Among 12 crystals that contain tellurium, the aim is one with a formation energy of -0.3875 eV/atom, give or take 0.0200 eV/atom. The formation energy is calculated with PET-OMat-S+D3(BJ) in UPET for one candidate after another. Previous calculations supply the volume per atom for all of the candidates, collected here.

| candidate | structure | volume per atom (Å³) |
|---|---|---|
| Zn4Te3Se | P-43m | 26.79 |
| Sb2TeSe2 | R3m | 28.11 |
| InBiSb6Te12 | Pm | 31.78 |
| SnBi2Sb2Te7 | P-3m1 | 32.48 |
| Zn2TeSe | P3m1 | 25.46 |
| Bi2Te2Se | Cm | 32.09 |
| ZnCd3Te2Se2 | P3m1 | 30.05 |
| MnHgTe2 | Cm | 32.44 |
| Sc2Te2S | Cm | 25.43 |
| Cd2Hg2Te3Se | Cm | 33.46 |
| HgPbTe2 | R3m | 37.24 |
| Cd3HgTe2SeS | Cm | 30.72 |

Earlier results for crystals that contain tellurium show that those with a larger volume per atom mostly have a higher formation energy as well, which helps guide the choice.

The search starts with SnBi2Sb2Te7, which gives -0.2019 eV/atom. Since the value is above the target, Cd3HgTe2SeS follows, its volume per atom of 30.72 Å³ being smaller. It returns -0.3746 eV/atom. This crystal fits, and the search ends here.